Screening crystals of space group R3m for a specified effective electron mass

Which of 10 crystals of space group R3m has an effective electron mass of 1.61 mₑ, within 0.03 mₑ? To find out, the effective electron mass was calculated for one candidate after another with r2SCAN in VASP. The geometries come from an earlier relaxation with PBE. Values of the minimum direct gap from earlier calculations are available for all the candidates and are listed in the table.

| candidate | minimum direct gap (eV) |
|---|---|
| YTlSeS | 2.7 |
| KNaNb2O6 | 2.9 |
| ZnPbTeSe | 1.3 |
| CsNbO3 | 4.1 |
| Al4As3P | 2.5 |
| Zn4SnS5 | 1.9 |
| Al2CS | 2.2 |
| Zr2Fe2AsI | 0.9 |
| Si6SnC7 | 2.7 |
| MgTiO3 | 3.7 |

Earlier results for crystals of space group R3m show that those with a larger minimum direct gap mostly have a larger effective electron mass, and this was used to guide the choice of candidates.

For the first candidate, KNaNb2O6, the effective electron mass is 0.95 mₑ.

Since the result is too low, I moved to CsNbO3, whose minimum direct gap is larger at 4.1 eV, and this gives 1.61 mₑ.

As this falls within the tolerance, this crystal is the one sought, and no further crystals were examined.